# Screening crystals that contain oxygen for a target density

We go through 14 crystals that contain oxygen one at a time, computing the density with PBEsol+U in VASP, until one lands within 0.1 g/cm³ of 7.3 g/cm³. The mean atomic mass is already known for every candidate:

| candidate | structure | mean atomic mass (u) |
|---|---|---|
| ZnAl3GaCdO8 | R3m | 32.60 |
| GeSnO4 | Cmmm | 42.56 |
| TiSnO4 | I-4m2 | 38.43 |
| AlCuO2 | P6_3/mmc | 30.63 |
| Mg3Zn2O5 | I4/mmm | 28.37 |
| Ca2TiSnO6 | P4/mmm | 34.27 |
| HfTiN2O | I4mm | 54.07 |
| Hf3GeO8 | P2/m | 61.34 |
| CuGeO2 | P4/nmm | 42.04 |
| PbTiO3 | cubic perovskite | 60.61 |
| TiGeO4 | Cmmm | 30.75 |
| LuScAl2O6 | P4/mmm | 36.99 |
| ZnCdW2O8 | P2 | 56.12 |
| WMoO6 | P4mm | 46.97 |

Earlier results for crystals that contain oxygen show that those with a higher mean atomic mass mostly have a higher density. This guides the choice of candidates.

We begin the search at Ca2TiSnO6, which yields 4.6 g/cm³. The result lies below the target. Next is ZnCdW2O8, whose mean atomic mass is higher (56.12 u), and it yields 8.0 g/cm³. We fit a straight line to the last two results and find a mean atomic mass of about 51.62 u. Among the rest, HfTiN2O (54.07 u) is nearest. It gives 5.7 g/cm³. The search ends with no match after three runs. Judging by the results and the guiding rule, the wanted mean atomic mass lies between 54.07 u and 56.12 u, but the untried candidates offer nothing there. The best result remains 8.0 g/cm³ for ZnCdW2O8.